# Search over pressure for the target minimum direct gap of ZrGeO4 (I-4m2)

The question is which pressure gives ZrGeO4 (I-4m2) a minimum direct gap of 2.898 eV, within 0.020 eV. It was answered by calculations with PBE in CP2K. Calculations are available only at the following settings: 0, 2, 4, 6 and 8 GPa.

The search begins at 6 GPa, which gives 3.144 eV. That is too high, and one run alone does not show which way to move, so a second run was made at 2 GPa. It gives 2.948 eV. The change went the right way but too little. Pushing on to 0 GPa gives 2.845 eV. The search ends without a match. Settings 0 GPa and 2 GPa sit next to each other and bracket the target of 2.898 eV, yet both miss it by more than the tolerance. Of the two, 2 GPa comes closest at 2.948 eV, and linear interpolation puts the target at roughly 1.0 GPa.

The runs described in this entry are summarised below, in the order in which they were run.

| pressure (GPa) | minimum direct gap (eV) |
|---|---|
| 6 | 3.144 |
| 2 | 2.948 |
| 0 | 2.845 |